Using VASP 6.6.1 with PBE, we calculate the volume per atom of 10 crystals that contain arsenic, one at a time, looking for a value of 19.53 Å³ within 0.50 Å³.

The following table gives the known mean atomic mass for each candidate.

```
candidate  structure  mean atomic mass (u)
As3P2           R-3c                  57.3
As3Te         P6/mmm                  88.1
Si6As          P-3m1                  34.8
ZrB3As4        Im-3m                  52.9
AlBAs2         I-42d                  46.9
In5Sb3As2       Pmm2                 108.9
GaIn2As3      P6_3mc                  87.4
Sn4AsSe         P4mm                 104.8
Ga4AsN3         P3m1                  49.5
AlGa2As3        P3m1                  65.2
```

To guide the choice, we rely on earlier results for crystals that contain arsenic: where the mean atomic mass is higher, the volume per atom is mostly larger as well.

The first candidate is Ga4AsN3, whose volume per atom comes out at 14.32 Å³. To bring the value up, we pick a crystal with a higher mean atomic mass: AlGa2As3, at 65.2 u. This gives 23.70 Å³. A straight line through the last two results puts the target at a mean atomic mass of about 58.2 u. Of the remaining candidates, As3P2 comes nearest (57.3 u), and it gives 20.40 Å³. The last two results, joined by a straight line, point to a mean atomic mass near 55.2 u. We therefore try ZrB3As4 (52.9 u), the nearest remaining candidate, and obtain 14.94 Å³. After four runs, the search stops without a match. Judging by the results so far and the rule that guided the search, the crystal we want should have a mean atomic mass between 52.9 u and 57.3 u, but none of the untried candidates falls in that range. The closest result was that of As3P2, at 20.40 Å³.